# Selecting one of the crystals of four elements by its density

With PBEsol in VASP, 9 crystals of four elements are calculated one at a time until a density within 0.20 g/cm³ of 4.18 g/cm³ is found. Already available for all candidates is the mean atomic mass, tabulated below.

```
candidate	structure	mean atomic mass (u)
Lu2GaInO6	P-6m2	63.05
GaIn3Bi3As	Pmm2	139.51
ScInBN3	P-3m1	35.43
Ti2NbMoSi4	Pmm2	49.62
GaIn5As5N	Cm	86.04
TaWMo4P6	Pmm2	77.87
MgHg2SeS2	P3m1	94.76
CoNi2IrSi8	R-3m	49.43
BPSO3	P1	20.31
```

Within crystals of four elements, the mean atomic mass and the density have so far tended to rise together, those with a higher mean atomic mass mostly having a higher density. This informs the selection.

First to be calculated is Ti2NbMoSi4, with 5.62 g/cm³.

Since the value lies above the target, BPSO3 is chosen for its lower mean atomic mass of 20.31 u. Its result is 2.63 g/cm³.

On a linear estimate the target corresponds to a mean atomic mass of about 35.50 u. Among those left, ScInBN3 lies closest with 35.43 u. Its result is 4.72 g/cm³.

After three runs, the search was stopped. The selection rule, applied to the data collected, places the required mean atomic mass between 20.31 u and 35.43 u. No untried candidate lies within these bounds. Nearest result: ScInBN3, with 4.72 g/cm³.